The aim is to find, among 15 crystals that contain lead, one with a maximum zone-centre phonon frequency without LO shift of 498.79 cm⁻¹, within 10.00 cm⁻¹. Candidates are calculated one by one with PBE+D3(BJ) in VASP.

The volume per atom of each candidate is known from previous calculations:

| candidate | structure | volume per atom (Å³) |
|---|---|---|
| MgPbO2 | P4mm | 16.8 |
| SnPbAs2 | R3m | 33.7 |
| SnPbI4 | P2/m | 41.0 |
| SrPbPI | Pmm2 | 43.2 |
| SnPbSbP | R3m | 35.9 |
| SnPbBiP | R3m | 37.3 |
| SiPbP2 | P3m1 | 25.3 |
| SnPbBr6 | R3 | 34.1 |
| SnPbO2 | P4/nmm | 19.0 |
| GePb2C | P3m1 | 25.4 |
| CaPbPI | Pmm2 | 39.8 |
| SiPbAs2 | R3m | 28.3 |
| PbSO | P4/nmm | 17.4 |
| TaPbPCl | P3m1 | 22.5 |
| CdPbTe2 | R3m | 37.6 |

Trend from earlier results, limited to crystals that contain lead: larger volume per atom, mostly lower maximum zone-centre phonon frequency without LO shift. Candidates are picked accordingly. First calculated: SnPbAs2, at 245.54 cm⁻¹. Since the value is below the target, a candidate with a smaller volume per atom follows: MgPbO2, at 16.8 Å³. Result: 551.71 cm⁻¹. A straight line through the last two results puts the target at a volume per atom of about 19.7 Å³. Of the remaining candidates, SnPbO2 comes nearest, with 19.0 Å³. It gives 482.37 cm⁻¹. From the last two points, a linear estimate points to a volume per atom of roughly 18.5 Å³. PbSO, with 17.4 Å³, is the nearest candidate left. Its result is 496.46 cm⁻¹. It matches the target of 498.79 cm⁻¹. Search complete after four runs.